For W3MoS8 (Imm2), the pressure that gives a volume per atom of 16.822 Å³ within 0.090 Å³ is determined with rev-vdW-DF2, using VASP. Runs are possible only at the following settings: 0, 2, 4 and 8 GPa.

A value of 17.291 Å³ results from the initial run at 2 GPa. Because pressure lowers the volume per atom, and the value so far is too high, the search was moved to 8 GPa. A value of 16.142 Å³ was found. A straight-line estimate through the last two points gives about 4.4 GPa. The nearest available setting is 4 GPa, and it yields 16.827 Å³. The target of 16.822 Å³ is thereby met within the tolerance. No further runs are needed.